This search looks among 13 crystals that contain tin for one whose Fermi velocity equals 12.8 ×10⁵ m/s, within 0.4 ×10⁵ m/s. Candidates are calculated one after the other with PBE in the unnamed plane-wave code. The following table gives the volume per atom of the candidates, as obtained in earlier calculations.

```
candidate              volume per atom (Å³)
MgAuSn (half-Heusler)                  23.0
AlSn (C2/m)                            23.3
CoNiSn2 (Pmm2)                         16.8
YSn3 (Cu3Au type)                      26.4
SnC (WC type)                          14.8
GeSn2C (Pmm2)                          22.7
CoSn (NiAs type)                       17.5
ZrVSnC (Pmm2)                          19.0
InSn (CsCl type)                       27.9
SnPb (NiAs type)                       33.2
SnP (rock salt)                        21.9
Fe3Sn (Fm-3m)                          13.6
SnGeSiC (Pmm2)                         18.7
```

Among crystals that contain tin, a larger volume per atom has mostly gone with a higher Fermi velocity in earlier results. This trend guides the choice of candidates.

The first candidate is MgAuSn, with a calculated Fermi velocity of 9.9 ×10⁵ m/s. The last result falls short of the target, so InSn is calculated next, with a larger volume per atom of 27.9 Å³. It gives 12.6 ×10⁵ m/s. That meets the target of 12.8 ×10⁵ m/s within the tolerance, and the search stops after two runs.